HfSi (Pnma): adjusting shear strain between [010] and [100] to reach a required mean nearest-neighbour distance

Problem: determine the shear strain between [010] and [100] that gives HfSi (Pnma) a mean nearest-neighbour distance of 2.5342 Å ± 0.0030 Å. Method: LDA, as run in VASP. Runs can be carried out at 0, +1.5, +3 and +4.5 %, and at no other setting.

At 0 %, the starting point, the result is 2.5532 Å.

An extreme setting was used first, and the value it produced is above the target. Because no setting lies further out, the search proceeds inward to +1.5 %, which gives 2.5411 Å.

The last two results, joined by a straight line, meet the target at about +2.4 %. At +3 %, the available setting closest to this, the result is 2.5278 Å.

The target of 2.5342 Å falls between the results of two adjacent settings, +1.5 % and +3 %. Both miss the tolerance. The nearer result belongs to +3 % and is 2.5278 Å. On a straight line between the two results, the target is reached at about +2.3 %.